Which of 12 films with (11-20) faces that contain tellurium has an ionisation energy of 5.186 eV, within 0.040 eV? The ionisation energy is calculated with PBEsol in the unnamed plane-wave code, one candidate at a time. Earlier calculations give the mean nearest-neighbour distance of each candidate, listed below.

| candidate | crystal structure | film | mean nearest-neighbour distance (Å) |
|---|---|---|---|
| CdPbTe2(11-20) | R-3m | 4.5 Å | 2.83 |
| CdHgTeSe(11-20) | R3m | 8.9 Å | 2.64 |
| MgCdTe2(11-20) | P3m1 | 11.4 Å | 2.76 |
| Zn2Hg3Te4Se(11-20) | R3m | 6.6 Å | 2.62 |
| TlBiTe2(11-20) | R-3m | 9.0 Å | 3.01 |
| Lu2Tl5Bi3Te10(11-20) | – | 11 Å, Lu at the surface | 3.05 |
| GaHgSbTe(11-20) | R3m | 8.9 Å | 2.66 |
| CdHg4Te4Se(11-20) | R3m | 6.8 Å | 2.72 |
| Pb5Te3Se2(11-20) | R-3m | 4.5 Å | 2.92 |
| HgZnTe2(11-20) | R3m | 4.4 Å | 2.61 |
| CdPb3Te4(11-20) | R-3m | 6.7 Å | 2.94 |
| Zn2BeTeSe2(11-20) | P3m1 | 9.9 Å | 2.33 |

The candidates are films with (11-20) faces that contain tellurium. Earlier results for films with (11-20) faces that contain tellurium indicate that a larger mean nearest-neighbour distance mostly comes with a lower ionisation energy, and this guides which candidate is tried.

Lu2Tl5Bi3Te10(11-20) comes first and gives 4.478 eV. The result falls short of the target. Next is GaHgSbTe(11-20), whose mean nearest-neighbour distance is smaller at 2.66 Å, and it gives 4.808 eV. This is too low, so a crystal with a smaller mean nearest-neighbour distance is next: Zn2BeTeSe2(11-20), with 2.33 Å. It gives 5.552 eV. The result exceeds the target. Next is HgZnTe2(11-20), whose mean nearest-neighbour distance is larger at 2.61 Å, and it gives 5.212 eV. This crystal is the one sought, and the search ends after four runs.